Determination of the biaxial strain in the (110) plane at which LaCuSeO (P4/nmm) attains a target maximum zone-centre phonon frequency without LO shift

The aim was to find the biaxial strain in the (110) plane at which the maximum zone-centre phonon frequency without LO shift of LaCuSeO (P4/nmm) reached 443 cm⁻¹ within 1 cm⁻¹. This was determined from PBEsol calculations in VASP 6.6.1. The grid of settings comprised -1.5, -1, -0.5 and 0 % only.

A first calculation was made at 0 % and gave 437 cm⁻¹. Since the result from the extreme setting used first was too low, all remaining candidates lay on one side of it. The run with −1 % followed and yielded 450 cm⁻¹. According to a linear estimate based on the last two runs, the target lay at about −0.46 %. The next run was therefore made at −0.5 %, giving 444 cm⁻¹. This agreed with the target of 443 cm⁻¹ within the tolerance, and no more runs were needed after three runs.